Here the volume per atom of HfAl3 (I4/mmm) should come out at 15.41 Å³, within 0.07 Å³. The unknown is the pressure. We search for it with PET-OMAD-S runs in UPET. The available settings are 0, 2.5, 5 and 10 GPa. No others can be run.

To begin, we take 0 GPa. This yields 16.77 Å³.

The result so far is too high. Physics gives a guide here: pressure lowers the volume per atom. Following it, we choose 5 GPa and obtain 16.03 Å³.

Fit a straight line to the last two points. It meets the target at about 9.2 GPa. So the next run is at 10 GPa, the nearest setting, and gives 15.43 Å³.

This meets the target of 15.41 Å³. We stop here.